Screening crystals that contain tantalum for a chosen formation energy

With PBE+D3(BJ) in the unnamed code, the formation energy of 15 crystals that contain tantalum is calculated in turn to find one within 0.030 eV/atom of -0.872 eV/atom. The table lists the mean nearest-neighbour distance of each candidate from earlier calculations.

| candidate | structure | mean nearest-neighbour distance (Å) |
|---|---|---|
| TaS2 | rutile | 2.413 |
| TaAlF5 | Immm | 1.835 |
| Ta3VS8 | P3m1 | 2.438 |
| HfTaTe2Se2 | Cm | 2.684 |
| TaMo2SnSe8 | P-6m2 | 2.607 |
| TaMoTe2S2 | P-6m2 | 2.596 |
| Ta3NbSeS7 | P3m1 | 2.477 |
| TaNbSe2S2 | P3m1 | 2.508 |
| TaSn2Se2S4 | P3m1 | 2.573 |
| Ta2Nb2Te3S5 | Cm | 2.539 |
| TaSbBr8 | P2/m | 2.563 |
| ZrHfTaSe6 | Cm | 2.627 |
| Ta2SeS3 | P3m1 | 2.487 |
| TaReTe2S2 | P-6m2 | 2.597 |
| HfTaSe4 | P-6m2 | 2.637 |

The choice is guided by earlier results for crystals that contain tantalum: where the mean nearest-neighbour distance is larger, the formation energy is mostly higher as well.

Calculated first, Ta3NbSeS7 gives -1.138 eV/atom.

The value is too low, so TaReTe2S2 is tried next for its larger mean nearest-neighbour distance of 2.597 Å. It gives -0.283 eV/atom.

A straight line through the last two results puts the target at a mean nearest-neighbour distance of about 2.514 Å. Of the crystals left, TaNbSe2S2 comes nearest (2.508 Å), and it gives -1.002 eV/atom.

Through the last two results, a straight line meets the target near a mean nearest-neighbour distance of 2.524 Å. Ta2Nb2Te3S5, with 2.539 Å, is closest of those left and gives -0.859 eV/atom.

The search therefore ends here with the crystal sought.